The minimum direct gap of SiO2 (I-42d) was to be brought to 6.598 eV, within 0.006 eV, by choosing the strain along [110] under uniaxial stress. Each run used r2SCAN+D3(BJ) in the unnamed code. Runs were possible only at 0, +1, +2 and +3 %.

The search started at 0 %, which gave 6.674 eV.

Since the opening run sat at the edge of the available settings and came out too high, only one direction was left to search. +2 % followed and returned 6.596 eV.

This was within the tolerance, and the search for 6.598 eV ended after two runs.

Interpolated between runs, the setting for exactly 6.598 eV was about +1.95 %.